This entry records a search for the pressure at which HgSnTeSe (Ima2) attains a lattice parameter a of 7.04 Å to within 0.01 Å, using PBE in VASP. Calculations for this entry are available only at 0, 1.5, 3 and 6 GPa.

The first run, at 0 GPa, gives 7.25 Å.

The value so far is too high, and since pressure usually shortens the lattice parameters, the next setting to try is 1.5 GPa, which gives 7.20 Å.

By a linear estimate from the last two runs, the target should lie near 6.3 GPa. Using the closest available setting, 6 GPa, gives 7.04 Å.

The value is close enough to the target of 7.04 Å, which ends the search after three runs.